This protocol describes a search for the pressure at which the band gap of RbCl (rock salt) equals 5.16 eV within 0.01 eV. All runs use AM05+SOC in Elk 10.4.9. All structures come from a preceding relaxation carried out with PBEsol. Each run must use one of the settings 0, 0.5, 1 and 2 GPa. Other settings are not available.

We begin with 0 GPa, which yields 5.07 eV. Because the opening run was made at an extreme setting and already gave a value that is too low, the search can only move in one direction. We continue with 0.5 GPa, which yields 5.16 eV. With this, the target of 5.16 eV is met within the tolerance, and the search stops.